# Screening of crystals that contain hafnium for mean nearest-neighbour distance

The aim is to find, among 11 crystals that contain hafnium, one with a mean nearest-neighbour distance of 2.104 Å to within 0.030 Å. Candidates are calculated one after another using MACE-MPA-0 in MACE 0.3.16.

Each candidate's mean atomic mass, known beforehand, is given in the following table.

| candidate | mean atomic mass (u) |
|---|---|
| ScHf3Al12 (P4mm) | 57 |
| LaHfNO2 (Pmma) | 73 |
| ZrHfCu (I4mm) | 111 |
| ZrHfNb2O8 (C222) | 49 |
| HfMo2 (cubic Laves) | 123 |
| HfTiCo4Ge4 (Cmmm) | 75 |
| Hf3Ti2MoN6 (Pm) | 68 |
| HfSnS4 (Cm) | 71 |
| HfNb3WC5 (R3m) | 70 |
| HfV4CN4 (R3m) | 45 |
| Zr2HfN3 (Pmmn) | 67 |

Guided by earlier results for crystals that contain hafnium, in which a higher mean atomic mass mostly came with a larger mean nearest-neighbour distance, the search picks its candidates accordingly. The first candidate is ScHf3Al12, with a calculated mean nearest-neighbour distance of 2.827 Å. Too high a result leads to HfV4CN4, a candidate with a lower mean atomic mass (45 u). The calculation gives 2.084 Å. That crystal meets the target of 2.104 Å, and the search stops here.